## A target band gap among crystals that contain selenium

We seek a crystal with a band gap of 1.908 eV, within 0.090 eV, among 12 crystals that contain selenium. Each candidate is calculated in turn with HSE06, using VASP. The geometries used here come from an earlier relaxation with PBE. The mean atomic mass is already known for every candidate. The table below lists it.

```
candidate           mean atomic mass (u)
Pb3TeSeS (P3m1)                    143.4
Pb5Te4Se (C2/m)                    162.5
NaMn2InSe4 (I-42m)                  70.4
HgCdSe2 (P-4m2)                    117.7
Mg6TeSe5 (P3m1)                     55.7
ZnCdSe2 (P-4m2)                     83.9
Li3PSeS3 (Cm)                       28.4
SrCuBiSe3 (Cmcm)                    99.5
ZnCdHg3Te4Se (Cm)                  136.9
HfSiSe (P4/nmm)                     95.2
Zn5HgTe4Se2 (P3m1)                  99.7
ScBiSeO2 (I4mm)                     73.0
```

For crystals that contain selenium, the band gap has mostly decreased as the mean atomic mass increased in earlier results. The choice of the next candidate follows this pattern.

The search starts with ZnCdSe2, which gives 1.705 eV. Too low a value calls for a lower mean atomic mass. The candidate ScBiSeO2, with 73.0 u, is calculated next and gives 1.966 eV. This crystal meets the target of 1.908 eV within the tolerance. Two runs were needed in total.